## Selecting from crystals of four elements by mean nearest-neighbour distance

Our target is a mean nearest-neighbour distance of 2.6509 Å, with a tolerance of 0.0200 Å, somewhere among 12 crystals of four elements. We calculate the candidates one by one with r2SCAN in GPAW. The following table gives the known mean atomic mass of each candidate.

| candidate | mean atomic mass (u) |
|---|---|
| PdPtSbI (P3m1) | 138 |
| Y3InPN3 (P4/mmm) | 57 |
| AlIn3Sb2As2 (C2) | 96 |
| HfNb2CN2 (P3m1) | 67 |
| Sr2NiWO6 (Fm-3m) | 51 |
| Hf4Ti2CN5 (P-3m1) | 74 |
| Ba2TiSnS6 (P4mm) | 63 |
| GaCuHg2Te4 (I-4) | 131 |
| Ga4Sb2AsP (Pm) | 79 |
| SrCa3Zn2P4 (Amm2) | 46 |
| TiSn3Se4S4 (Cm) | 71 |
| CdCu2SiO4 (Pmn2_1) | 41 |

To choose the next candidate, the workflow relies on earlier results for crystals of four elements: in these, a higher mean atomic mass mostly comes with a larger mean nearest-neighbour distance. The search begins with PdPtSbI, whose mean nearest-neighbour distance is 2.7886 Å. The target lies below this result, so the search continues with GaCuHg2Te4, which has a lower mean atomic mass of 131 u. It yields 2.6494 Å. This crystal therefore meets the target of 2.6509 Å, and the search is complete after two runs.